Identifying, among crystals that contain cadmium, a crystal with a specified effective electron mass

The aim here is to identify, among 14 crystals that contain cadmium, a crystal whose effective electron mass equals 0.55 mₑ within 0.03 mₑ. Candidates are calculated one after another with mBJ in VASP. These calculations start from structures that had already been relaxed with PBEsol.

The table below lists the band gap of each candidate, taken from earlier calculations.

\begin{tabular}{lrr}
\hline
candidate & structure & band gap (eV) \\
\hline
Ga2Cd3O6 & R3m & 1.05 \\
CdHg2Se3 & Imm2 & 0.64 \\
Cd2PI & R3m & 0.94 \\
AlGaCdS4 & I-4 & 3.72 \\
Zn4CdS5 & I-4m2 & 3.37 \\
ZnCd2Se3 & I-4m2 & 2.12 \\
ZnIn4CdO8 & F-43m & 3.19 \\
CdPO3 & R3 & 2.81 \\
Mg3ZnCd4Te8 & I-4m2 & 2.31 \\
Zn3Cd2S5 & R3m & 2.98 \\
CsCdAs3O6 & R3 & 4.08 \\
Cd3Hg3SeS5 & Cm & 1.19 \\
CdPb3Se3S & R3m & 1.11 \\
MgZn2Cd3O6 & Cm & 2.18 \\
\hline
\end{tabular}

Previous results for crystals that contain cadmium indicate that the effective electron mass is mostly larger where the band gap is larger. This relation informs the selection.

CsCdAs3O6 is calculated first and gives 1.01 mₑ. To lower the result, the search moves to a smaller band gap, selecting ZnCd2Se3 (2.12 eV). The value obtained is 0.18 mₑ. On a linear estimate, the target should be met at a band gap near 2.99 eV. Zn3Cd2S5, with a band gap of 2.98 eV, is the nearest of the remaining crystals and gives 0.27 mₑ. To raise the result, the search moves to a larger band gap, selecting AlGaCdS4 (3.72 eV). The value obtained is 0.32 mₑ. On the basis of the results obtained so far and the criterion that guided the search, the desired crystal would be expected to have a band gap between 3.72 eV and 4.08 eV. None of the remaining candidates falls within this interval, and the search therefore ends without a match. The closest result was that of AlGaCdS4, at 0.32 mₑ.